Search over biaxial strain in the (001) plane for NaHO (Cmcm). Goal: volume per atom 10.9 Å³ ± 0.1 Å³. Each run uses PBEsol in SIESTA. Runs are available only at 0, +1.5, +3 and +4.5 %.

The first run, at 0 %, gives 10.4 Å³. The last result was too low. Given that stretching a crystal usually gives it more volume, +1.5 % is chosen next. It yields 10.6 Å³. The step was in the right direction but too small. At +3 %, further along, the result is 10.9 Å³. The result lies within tolerance. Total: three runs.